# Which biaxial strain in the (11-20) plane gives the target mean nearest-neighbour distance for BP (wurtzite)

Using Quantum ESPRESSO with PBEsol, I looked for the biaxial strain in the (11-20) plane at which the mean nearest-neighbour distance of BP (wurtzite) came to 1.9558 Å, allowing a deviation of 0.0007 Å. The set of settings open to calculation was 0, +0.75, +1.5 and +2.25 %, and nothing else.

The first run, at 0 %, gave 1.9511 Å. With the result too low, I used the fact that stretching a crystal usually moves its atoms apart to pick the side of the next step. +0.75 % gave 1.9562 Å. Since that was close enough to 1.9558 Å, no further runs were needed. For exactly 1.9558 Å, interpolating between the runs gave a setting of about +0.691 %.